Which of these 14 crystals that contain tellurium comes to a formation energy of -0.243 eV/atom, within 0.040 eV/atom? Each is calculated in turn with PBE using CP2K.

Each candidate's mean atomic mass is already available, as listed here.

```
candidate           mean atomic mass (u)
Ge6Te3Se2S (C2)                    84.05
Hf2Sn2TeSe2S5 (P1)                 86.69
Pb6Te2Se3S (Cm)                   147.28
WTeO6 (I4/m)                       50.93
Mg6TeSe4S (P3m1)                   51.78
HfSn3TeSe2S5 (P1)                  81.71
MgZnCd2TeS3 (Pm)                   67.29
AgInTe2 (I-42d)                   119.47
LiInTe2 (R3m)                      94.24
CaTi2PbTeO5 (Amm2)                 55.06
Ge2Sn2TeO (P4mm)                   87.71
GeSn4Te4Se (I4mm)                 113.68
Cd2SnTe2Se (Imm2)                 112.95
CaMn3Te4 (P-3m1)                   89.41
```

Among crystals that contain tellurium, a higher mean atomic mass has mostly gone with a higher formation energy in earlier results, and the search uses this.

For MgZnCd2TeS3, calculated first, the result is -0.772 eV/atom. This is too low, so a crystal with a higher mean atomic mass is next: CaMn3Te4, with 89.41 u. It gives -0.536 eV/atom. A straight line through the last two results puts the target at a mean atomic mass of about 116.87 u. Of the remaining candidates, AgInTe2 comes nearest, with 119.47 u, and it gives -0.282 eV/atom. This result lies within the tolerance, which identifies the crystal being searched for.